The task is to set the pressure so that the Debye temperature of RbCl (rock salt) is 180 K, give or take 1 K. We use PBEsol calculations in Quantum ESPRESSO. Only the following settings are possible for the runs: 0, 0.5, 1 and 2 GPa.

The first run is at 0 GPa. It gives 173 K. The search started at one end of the range, and the result was too low. That leaves only the settings on one side. I chose 0.5 GPa for the next run. The result was 177 K. From the last two runs, a straight line puts the target near 0.88 GPa. We use 1 GPa, which is nearest. This gives 180 K. This is within the tolerance of the target, so the search ends.